MACE-MPA-0 calculations in MACE, one candidate at a time, seek an elastic constant C33 of 156.1 GPa (within 9.0 GPa) among 11 crystals of space group R3m that contain carbon. The formation energy of each candidate is known from earlier calculations:

| candidate | formation energy (eV/atom) |
|---|---|
| HfNbSiC | −0.620 |
| TiWSiC | −0.437 |
| HfWMoC2 | −0.245 |
| TaAlWC | −0.227 |
| ZrSiC2 | 0.139 |
| Si3Ge5C2 | 0.412 |
| ZrHfCO | −1.864 |
| HfWCN | −0.791 |
| Ti7NbC4 | −0.656 |
| HfNbAl4C5 | −0.350 |
| HfWSiC | −0.352 |

Among crystals of space group R3m that contain carbon, those with a higher formation energy have mostly had a lower elastic constant C33 in earlier results, and the choice of candidates follows this.

The first candidate is HfWMoC2, with an elastic constant C33 of 438.8 GPa.

This is too high, so a crystal with a higher formation energy comes next: Si3Ge5C2, with 0.412 eV/atom. It gives 140.4 GPa.

A linear estimate from the last two results places the target near a formation energy of 0.377 eV/atom. The closest remaining candidate is ZrSiC2, at 0.139 eV/atom, giving 238.2 GPa.

Formation energy of the wanted crystal, as inferred from the results and the search rule: between 0.139 eV/atom and 0.412 eV/atom. No untried candidate lies in this range, so the search stops here. The closest value, 140.4 GPa, belongs to Si3Ge5C2.